This search goes through 16 films with (010) faces that contain tellurium one at a time, calculating the ionisation energy with PBE in GPAW 26.7.0, until one reaches 5.03 eV within 0.04 eV.

From earlier calculations, the candidates have the following mean nearest-neighbour distances:

```
candidate        crystal structure                     film  mean nearest-neighbour distance (Å)
Zn4TeSeS2(010)                  Cm                    6.1 Å                                2.365
P2Te3(010)                    Pnma                    3.8 Å                                2.524
TlAgTe(010)                   Pnma                    9.9 Å                                2.908
Ge2SnTe3(010)                   Cm                    4.3 Å                                2.874
Pb5TeS4(010)                  C2/m                    6.5 Å                                2.765
Ge2BiSbTe5(010)                 Cm                    6.2 Å                                2.794
Ge3TeSeS(010)                   Cm                    8.0 Å                                2.553
GaCuTeSe(010)                   Cc                    4.2 Å                                2.425
ZnHg2Te3(010)                 Imm2                    6.9 Å                                2.728
Ga2Te3(010)                     Cc                    6.4 Å                                2.600
Cd3TeSeS(010)                 Imm2                    4.4 Å                                2.577
CuBiTeSe(010)               Pmc2_1                   13.1 Å                                2.536
BiSbTe2S(010)                 C2/m                    8.4 Å                                2.675
SnPbTeS(010)                    Cm                    6.6 Å                                2.736
Ga4TeSe5(010)                    –  12 Å, Te at the surface                                2.423
Ge4SnTe4S(010)                  Cm                    6.3 Å                                2.649
```

Earlier results for films with (010) faces that contain tellurium suggest that the ionisation energy is mostly lower where the mean nearest-neighbour distance is larger, and the search uses this as a guide.

The first candidate is SnPbTeS(010), with an ionisation energy of 4.46 eV. Too low. A smaller mean nearest-neighbour distance should help, so GaCuTeSe(010) (2.425 Å) comes next, giving 5.25 eV. A linear estimate from the last two points suggests a mean nearest-neighbour distance near 2.512 Å. The closest remaining candidate is P2Te3(010), at 2.524 Å, giving 5.00 eV. So this is the one, and the search is complete after three runs.